For GaAuTe2 (R-3m), the pressure is sought at which the density equals 9.204 g/cm³ within a tolerance of 0.030 g/cm³. The density is calculated with PBE using VASP 6.6.1. Calculations are available only at 0, 1, 2 and 4 GPa.

A first calculation at 0 GPa yields 8.683 g/cm³.

So far the result is too low. It is known that pressure raises the density. The search therefore moves to 2 GPa, and the result there is 8.952 g/cm³.

A straight line through the last two runs reaches the target at about 3.9 GPa. The nearest available setting lies at 4 GPa, where the result is 9.190 g/cm³.

The result meets the target of 9.204 g/cm³ within the tolerance, so the search stops after three runs.